TiMo3N4 (P-6m2): finding the right strain along [11-20] under uniaxial stress for a target density

Looking for the strain along [11-20] under uniaxial stress that puts the density of TiMo3N4 (P-6m2) at 8.337 g/cm³ to within 0.007 g/cm³, using PBEsol calculations in VASP 6.6.1. The available settings are limited to -1.6, -0.8, 0, +0.8 and +1.6 %, and the answer must be sought among these.

First run at +0.8 %: 8.323 g/cm³. With the value too low and knowing that stretching a crystal usually lowers its density, we step over to 0 %. That run gives 8.359 g/cm³. The target of 8.337 g/cm³ falls between the results for 0 % and +0.8 %, two neighbouring settings, but neither is within the tolerance. The closest is +0.8 %, at 8.323 g/cm³. A straight line between the two results reaches 8.337 g/cm³ at about +0.49 %.